The task is to find out at which biaxial strain in the (11-20) plane the band gap of Al2GaInN4 (P3m1) equals 0.78 eV, within 0.01 eV, using calculations with PBEsol in VASP 6.6.1. For this question, the runs are limited to -1, 0, +1 and +2 %. Other settings cannot be computed here.

For a start, we try 0 %, which gives 0.90 eV. This value is above the target. With only one run, we cannot yet tell which direction helps, so we try +1 % next and get 0.78 eV. This falls within the tolerance, so the search is finished.